# Matching a wanted formation energy among crystals of space group P2_1/c

This section looks for one among 9 crystals of space group P2_1/c with a formation energy of -3.66 eV/atom, within 0.10 eV/atom. Candidates are calculated one at a time with vdW-DF-cx in SIESTA 5.4.2. Earlier calculations give the volume per atom for every candidate. They are listed below.

```json
[
  {"candidate": "ZrGeO4", "volume per atom (Å³)": 10.411},
  {"candidate": "TiO2", "volume per atom (Å³)": 9.612},
  {"candidate": "CoAgAs4", "volume per atom (Å³)": 17.932},
  {"candidate": "SrVAs2", "volume per atom (Å³)": 26.394},
  {"candidate": "Li2ZnO2", "volume per atom (Å³)": 10.343},
  {"candidate": "CoAgSb4", "volume per atom (Å³)": 22.841},
  {"candidate": "CoAgBi4", "volume per atom (Å³)": 25.631},
  {"candidate": "CoAgP4", "volume per atom (Å³)": 15.045},
  {"candidate": "ZrHfO4", "volume per atom (Å³)": 12.661}
]
```

Earlier results for crystals of space group P2_1/c show that those with a larger volume per atom mostly have a higher formation energy. This guides the choice.

1. SrVAs2 is the first candidate. Its formation energy is -0.61 eV/atom.
2. The result is too high. The next candidate is ZrHfO4, with a smaller volume per atom of 12.661 Å³. It gives -3.66 eV/atom.

This crystal fits. Two runs were made in all.